## In search of the right pressure: the density of K2InBiI6 (Fm-3m)

Using AM05 in SIESTA, I looked for the pressure at which the density of K2InBiI6 (Fm-3m) equals 4.30 g/cm³ to within 0.04 g/cm³. Only the following settings could be computed: 0, 1.5, 3 and 4.5 GPa.

I began with 0 GPa, which gives 3.91 g/cm³. So far the value was too low. It is well established that pressure raises the density, so the next setting to try was 3 GPa, and it gave 4.57 g/cm³. Drawing a straight line through the last two results, I expect the target near 1.8 GPa. I ran the closest available setting, 1.5 GPa, and got 4.29 g/cm³. Since this is within the tolerance, there was no need for another run.